The aim is to identify which of 13 crystals of space group Cmmm has a band gap of 2.57 eV, within 0.10 eV. The band gap is calculated for one candidate at a time with LDA in GPAW. Prior to these calculations, the structures had been relaxed using PBE.

For guidance, the mean atomic mass of every candidate, known in advance, is tabulated below.

```
candidate  mean atomic mass (u)
HfTa2NbC4                  85.2
HfV2MoSe8                  84.0
TaFeS4                     60.8
Zr2HfTiO8                  44.7
SiGeSn2O8                  38.8
SiGeO4                     27.5
ZrGeO4                     38.0
TiV                        49.4
TiGeO4                     30.7
SrCaZr2O6                  40.6
AlIn                       70.9
La2YAl3O9                  39.4
HfGeO4                     52.5
```

The choice of candidates is guided by earlier results for crystals of space group Cmmm, in which a higher mean atomic mass mostly goes with a smaller band gap. Starting with ZrGeO4, a value of 1.13 eV was obtained. Being below the target, the result points to a lower mean atomic mass. For SiGeO4 (mean atomic mass 27.5 u), the calculation gave 2.60 eV. This is within the tolerance of the target, so this crystal is the one sought, and the search was ended after two runs.